## The elastic constant C11 across crystals of three elements: a search for one value

Our goal is an elastic constant C11 of 210 GPa, within 20 GPa, among 15 crystals of three elements. We compute the elastic constant C11 of one candidate after another with PET-OMAD-S in UPET 0.3.1. From earlier calculations, each candidate has the following volume per atom:

| candidate | volume per atom (Å³) |
|---|---|
| MgPtSb (half-Heusler) | 20.592 |
| SrGa2P2 (P6_3/mmc) | 21.848 |
| Na3LiCl4 (P-43m) | 26.817 |
| GaIr2As (P-6m2) | 16.088 |
| La6MgAl (P4/mmm) | 30.477 |
| Pt6SiGe2 (P-6) | 14.918 |
| TaNbMo2 (Heusler) | 16.307 |
| Hf2AsC (R-3m) | 15.493 |
| ZnHg2Te3 (I-4m2) | 32.291 |
| WMo3N4 (P-3m1) | 9.865 |
| SrCd2Si2 (I4/mmm) | 21.693 |
| HfIn3N4 (Pm-3m) | 12.493 |
| ZrHf3N4 (P-6m2) | 11.437 |
| AlIn4As5 (R3m) | 27.149 |
| SrGa2Pt3 (P6/mmm) | 18.029 |

The choice follows a trend seen in earlier results for crystals of three elements. Those with a larger volume per atom mostly have a lower elastic constant C11.

First we calculate SrCd2Si2, which gives an elastic constant C11 of 94 GPa.

Since the value lies below the target, we move to a smaller volume per atom and take TaNbMo2, at 16.307 Å³. It yields 318 GPa.

Joining the last two results with a straight line, we expect the target near a volume per atom of 18.904 Å³. The nearest candidate left is SrGa2Pt3, with 18.029 Å³. It yields 210 GPa.

That value matches the target, 210 GPa, and the search ends after three runs.